For Ge3SnTe2S2 (P4/mmm), the pressure is sought at which the change in volume per atom equals -0.791 % to within 0.100 %. The calculations employ PET-OMAD-S and were run in UPET. Only the settings 0.5, 1, 1.5 and 2 GPa are open to calculation in the present work.

The initial run was made at 1.5 GPa and produced -2.315 %. The result lies below the target. Since one run alone does not indicate the direction of change, a further calculation was performed at 2 GPa. It gave -3.039 %. A straight line through the last two runs reaches the target at about 0.45 GPa. The nearest available setting is 0.5 GPa, which gave -0.806 %. The search is therefore complete, having required three runs in total.